We look for the biaxial strain in the (001) plane at which the volume per atom of NiSi2 (fluorite) reaches 12.96 Å³ within 0.01 Å³, and answer this with r2SCAN calculations in VASP. Only the settings -1.5, -0.75, 0, +0.75 and +1.5 % are open to calculation.

The first run, at 0 %, gives 13.00 Å³.

The value so far is too high. Since stretching a crystal usually gives it more volume, the next run moves to -0.75 %, which gives 12.96 Å³.

This is close enough to the target of 12.96 Å³, which ends the search after two runs.